**Finding the biaxial strain in the (0001) plane that gives BaSb2O6 (P-31m) a set volume per atom**

We sought the biaxial strain in the (0001) plane at which the volume per atom of BaSb2O6 (P-31m) reached 16.551 Å³ to within 0.030 Å³, using PBE calculations in the unnamed plane-wave code. Only the settings -1.2, 0, +1.2 and +2.4 % were accessible to the calculations.

The search began at 0 %, with a result of 16.331 Å³. The result so far was too low. It is known that stretching a crystal usually gives it more volume, so +2.4 % was chosen next and gave 16.773 Å³.

A linear estimate from the last two runs put the target near +1.2 %, so we ran at +1.2 %, the closest setting available. It gave 16.552 Å³. This was within the tolerance, and the search ended after three runs.